Using PBE+D3(BJ) in SIESTA 5.4.2, we searched for the pressure giving a lattice parameter c of 18.856 Å for Zn5CdS6 (P3m1), to within 0.004 Å. The search was limited to the settings for which runs were possible, namely 0, 0.5, 1 and 1.5 GPa.

The first run, at 0 GPa, gave 18.932 Å. The value was too high. Since pressure usually shortens the lattice parameters, the next run used 1 GPa, which gave 18.875 Å. Following a straight line through the previous two runs to about 1.33 GPa, we ran at the nearest setting, 1.5 GPa, and obtained 18.853 Å. This was within the tolerance, and the search ended after three runs.